Searching over the pressure for a chosen lattice parameter a of Zn3HgS4 (Pm)

At what pressure does Zn3HgS4 (Pm) get a lattice parameter a of 6.38 Å, within 0.01 Å? Calculations with PBE+D3 in SIESTA answer that. Runs were only possible at 0, 1.5, 3, 4.5 and 6 GPa, so the answer is limited to those points.

A first run at 0 GPa yields 6.41 Å. Given that pressure usually shortens the lattice parameters and that the result is too high, 3 GPa is next. That run returned 6.34 Å.

Linearly, the last two runs point to about 1.3 GPa. I used 1.5 GPa, the nearest setting, and got 6.38 Å. That matches 6.38 Å within tolerance, so the search is done.

Below is each run mentioned above, listed in the order it was made.

<table>
<tr><th>pressure (GPa)</th><th>a (Å)</th></tr>
<tr><td>0</td><td>6.41</td></tr>
<tr><td>3</td><td>6.34</td></tr>
<tr><td>1.5</td><td>6.38</td></tr>
</table>